You vary the share of Sr replaced by Ca for K2Ba3Sr3 (R3m) until its lattice parameter c comes to 33.4824 Å within 0.0600 Å. The calculations run in Quantum ESPRESSO 7.5 with PBE. For this task, you pick your runs from 0, 33.3, 66.7 and 100 % and from nothing else.

A first calculation at 0 % gives 34.6524 Å.
The first value is too high, and the setting behind it already lies at the edge of the range. The remaining candidates all lie on one side, and 66.7 % comes next. It yields 33.8832 Å.
That step helps but falls short, so you go on to 100 %, which yields 33.4415 Å.
With this result the search is complete.
An interpolation between the runs puts exactly 33.4824 Å at about 96.9 %.